### Locating the biaxial strain in the (11-20) plane at which CoNi2RuSi8 (R-3m) reaches a target volume per atom

The aim is to find the biaxial strain in the (11-20) plane that brings the volume per atom of CoNi2RuSi8 (R-3m) to 13.85 Å³, within 0.02 Å³. We answer this with MACE-MPA-0 in MACE. The available settings are limited to 0, +1.2, +2.4 and +3.6 %.

We start at +2.4 % and obtain 13.94 Å³. We know that stretching a crystal usually gives it more volume. As the present value is too high, the search continues with +1.2 % and obtains 13.84 Å³.

This value is within the tolerance, which ends the search. An interpolation between the runs places exactly 13.85 Å³ at about +1.32 %.